Finding a crystal with a target minimum direct gap among crystals that contain zirconium

Among 10 crystals that contain zirconium, I looked for one with a minimum direct gap of 4.3 eV (within 0.1 eV), calculating candidates one by one with r2SCAN in the unnamed plane-wave code.

The table below gives the formation energy of the candidates, taken from earlier calculations.

```
candidate   structure  formation energy (eV/atom)
Zr3HfSe8        I-42m                     -1.2779
Ba2ZrHfO6      P4/mmm                     -3.6266
ZrSiO4         P4/mmm                     -2.4715
Ba3Zr2TiO9      P-3m1                     -3.5341
BaSrZr2O6        Pmm2                     -3.5734
ZrHfO4        P-42_1m                     -3.7228
ZrTi2Pb3O9         Cm                     -2.5968
ZrTi2Pb3O9         Pm                     -2.5935
BaSrZrHfO6     P4/nmm                     -3.6002
Mg2ZrHfO6      P4/mmm                     -2.7536
```

The choice of the next candidate is guided by earlier results for crystals that contain zirconium, in which a higher formation energy mostly coincided with a smaller minimum direct gap.

The calculation for Ba2ZrHfO6, the first candidate, gives 4.0 eV. That is too low, so the next candidate should have a lower formation energy: ZrHfO4, at -3.7228 eV/atom. It gave 4.3 eV. This is the crystal in question, and the search ends after two runs.